**Strain normal to the plane of Ta2Nb2Bi3As (C2) as a function of biaxial strain in the (001) plane**

At which biaxial strain in the (001) plane does the strain normal to the plane of Ta2Nb2Bi3As (C2) reach 0.600 %, within 0.090 %? Calculations with LDA in VASP answer this. Runs are available only at -2, -1, +1 and +2 %.

The search starts at -2 %, which gives 0.880 %.
So far the value was too high. The next setting, +1 %, lies on the side indicated by the fact that a crystal that is stretched in a plane usually gets thinner across it. Its result was -0.432 %.
A straight line through the last two runs reaches the target at about -1.4 %. The nearest available setting, -1 %, gives 0.432 %.
Between the adjacent settings -2 % and -1 %, the result passes the target of 0.600 %. Both values miss the tolerance. The best available is -1 %, giving 0.432 %. Interpolating linearly, the target would be reached at about -1.4 %.